The question here is at which thickness of a film with (110) faces the mean nearest-neighbour distance of Cu (fcc) reaches 2.5055 Å, within 0.0005 Å, and calculations with EAM in LAMMPS are used to answer it. Runs are possible at no settings other than 5, 6.3, 7.5 and 8.8 Å, so the question can be answered only to within the spacing of this set.

The search opens with a run at 5 Å, which gives 2.4875 Å. Since the first run used a boundary setting and fell short of the target, there was no choice about the direction in which to proceed. The following run, with 7.5 Å, gave 2.5065 Å. With the target bracketed by the runs at 5 Å and 7.5 Å, the next setting is 6.3 Å, lying between them. It yields 2.5053 Å. With this value inside the tolerance, the search comes to an end.